Candidates for a given formation energy among crystals that contain magnesium

Among 15 crystals that contain magnesium, a crystal with a formation energy of -2.586 eV/atom, within 0.100 eV/atom, is sought. Candidates are calculated one after the other with PBE in the unnamed code.

Values of volume per atom from earlier calculations are given below for each candidate.

| candidate | structure | volume per atom (Å³) |
|---|---|---|
| Mg3ZnIn2 | P-62m | 22.5 |
| MgGeSb2 | Pna2_1 | 32.4 |
| MgZn2O3 | Cmc2_1 | 12.3 |
| Mg3SeS2 | P3m1 | 24.3 |
| Li4MgBi3 | I4/mmm | 23.2 |
| Li2MgSn | P4/mmm | 19.4 |
| MgBe3O4 | Amm2 | 8.6 |
| SrMgO2 | Pnma | 14.2 |
| MgSiGe | R3m | 20.4 |
| MgZn3Se4 | Pm-3m | 19.8 |
| MgTiTlAg | F-43m | 19.7 |
| Mg3ZnSe4 | Pm-3m | 20.5 |
| Ba3MgNb2O9 | P-3m1 | 14.0 |
| LaMgGa | P-62m | 25.7 |
| Ca2MgGe2Pb | P-4m2 | 28.5 |

In choosing candidates, use is made of earlier results for crystals that contain magnesium, in which a higher formation energy was mostly found where the volume per atom was larger.

1. A first calculation was made for Mg3ZnIn2, giving -0.037 eV/atom.
2. Since the result was too high, MgZn2O3 was chosen next for its smaller volume per atom of 12.3 Å³. A value of -1.826 eV/atom was obtained.
3. The last result lies above the target, which points to a crystal with a smaller volume per atom. MgBe3O4, at 8.6 Å³, produces -2.584 eV/atom.

The target of -2.586 eV/atom is met by this crystal, so the search is ended here.